This section follows a search through 8 crystals of space group R-3m for a volume per atom of 20.00 Å³, with a tolerance of 0.60 Å³, where each candidate was calculated in turn with PBE in VASP. The candidates are listed below together with their mean atomic mass, known in advance.

| candidate | mean atomic mass (u) |
|---|---|
| CdH2 | 38.1 |
| Hf | 178.5 |
| Ga3Bi2N3 | 83.6 |
| NaAg2I3 | 103.2 |
| Y2C | 63.3 |
| B2P | 17.5 |
| PtMoTe3 | 134.8 |
| MgSi3N2 | 22.8 |

Since earlier results for crystals of space group R-3m mostly pair a higher mean atomic mass with a larger volume per atom, candidates were chosen with this in mind. Starting with B2P, the calculation yields 10.39 Å³. Being too low, the result leads to Y2C, a candidate with a higher mean atomic mass of 63.3 u. Its calculation gives 23.03 Å³. A linear estimate from the two latest results places the target near a mean atomic mass of 52.3 u, so CdH2, whose mean atomic mass of 38.1 u is the closest among those remaining, is next. It gives 13.85 Å³. No untried candidate lies in the range where the search now points. The results so far, read together with the guiding rule, indicate a mean atomic mass between 38.1 u and 63.3 u for the wanted crystal, and every candidate not yet computed lies outside it. The search therefore concludes here, with Y2C at 23.03 Å³ as the closest result.